This section determines the biaxial strain in the (001) plane at which the minimum optical phonon frequency of Hf2Pd (I4/mmm) reaches 77.37 cm⁻¹, within 0.50 cm⁻¹, using SevenNet-0 calculations in SevenNet 0.13.0. Runs can be carried out at -1, -0.5, 0, +0.5 and +1 %, and at no other setting.

Starting at -0.5 %, the calculation returns 85.45 cm⁻¹.
The result lies above the target. Since one run alone does not indicate the direction, a second run follows at +0.5 %, giving 80.66 cm⁻¹.
Following a straight line through the two latest results leads to about +1.19 %. The nearest setting, +1 %, produces 77.68 cm⁻¹.
This is within the tolerance, and the search ends after three runs.